At which pressure does the effective electron mass of AlB3PN3 (Pmm2) reach 0.403 mₑ, within 0.006 mₑ? Calculations with PBEsol+D3 in PySCF answer this. The structures were relaxed with a different method, PBE+D3(BJ), before these calculations. The available settings are 0, 1.5, 3 and 4.5 GPa, and no others can be run.

The search starts at 0 GPa. The result is 0.454 mₑ.

The result of the first run, taken at an end of the available settings, is too high. This leaves the settings on one side only. With 1.5 GPa, the calculation gives 0.401 mₑ. This result is close enough to the target, so no further run is needed.